**Matching a wanted band gap within a set of crystals with the rutile structure**

The task is to find, among 8 crystals with the rutile structure, one whose band gap is 2.651 eV, within 0.200 eV. Candidates are calculated one after another with PBEsol in GPAW. The geometries were taken from an earlier relaxation with r2SCAN.

The table below gives the known mean atomic mass of every candidate.

| candidate | mean atomic mass (u) |
|---|---|
| CdH2 | 38.14 |
| CaH2 | 14.03 |
| TiO2 | 26.62 |
| SiO2 | 20.03 |
| PbO2 | 79.73 |
| GeO2 | 34.88 |
| SnO2 | 50.24 |
| CaCl2 | 36.99 |

Earlier results for crystals with the rutile structure point to a trend. A higher mean atomic mass mostly comes with a smaller band gap, so we pick candidates accordingly.

First up is CdH2, which gives 0.517 eV. That's too low, so next is a crystal with a lower mean atomic mass: CaH2, at 14.03 u. It gives 2.733 eV. That matches the target within the tolerance. This crystal is the one we were looking for.